## Searching point defects in crystals that contain sodium for a chosen defect formation energy

The task is to find which of 13 point defects in crystals that contain sodium has a defect formation energy of 0.58 eV, within 0.10 eV. We shall calculate the defect formation energy with SevenNet-0 in SevenNet 0.13.0, taking one candidate after another. Before we begin, it helps to look at the outward shift of the neighbours of each candidate, known from earlier calculations.

| candidate | crystal structure | defect | mean outward shift of neighbours (Å) |
|---|---|---|---|
| Na3In2Ag | Fd-3m | Ag vacancy, cell of 23 atoms | -0.012 |
| Na4CuPdF8 | P-1 | F vacancy (site 3 of 4), cell of 27 atoms | 0.704 |
| Na6CuAuO4 | Cmmm | Na vacancy (site 2 of 4), cell of 47 atoms | 0.156 |
| NaCd3 | Fm-3m | Cd vacancy (next to 8 Cd), cell of 31 atoms | -0.243 |
| NaCuO2 | Cmcm | O vacancy, cell of 31 atoms | 0.002 |
| Ba2NaCu2AgO4 | P-1 | Cu vacancy (8-fold site), cell of 29 atoms | 0.233 |
| Na2LiF3 | P-3m1 | Li vacancy, cell of 23 atoms | 0.163 |
| Na2Li4CdCl8 | I4/mmm | Cd-on-Na antisite, cell of 30 atoms | -0.053 |
| NaRhO2 | R-3m | O vacancy, cell of 27 atoms | 0.040 |
| NaCuAs | P6_3/mmc | Cu vacancy, cell of 23 atoms | -0.075 |
| Na2NbBiO6 | R3 | Na vacancy (site 1 of 2), cell of 29 atoms | 0.089 |
| Na6GeSe | P-6m2 | Na vacancy (11-fold site), cell of 23 atoms | -0.260 |
| KNaSb2O6 | R3 | Na-on-K antisite, cell of 40 atoms | -0.051 |

Among point defects in crystals that contain sodium, a larger outward shift of the neighbours has mostly gone with a higher defect formation energy in earlier results, and this helps us decide what to try next.

First, the Na-on-K antisite in KNaSb2O6: the calculation gives 0.12 eV. Too low. Following the rule of thumb, we move to a larger outward shift of the neighbours and try the O vacancy in NaCuO2 (0.002 Å), which gives 1.93 eV. Since the value is too high, we look for a smaller outward shift of the neighbours. The Ag vacancy in Na3In2Ag has -0.012 Å, and its result is 0.54 eV. The Ag vacancy in Na3In2Ag meets the target with 0.54 eV.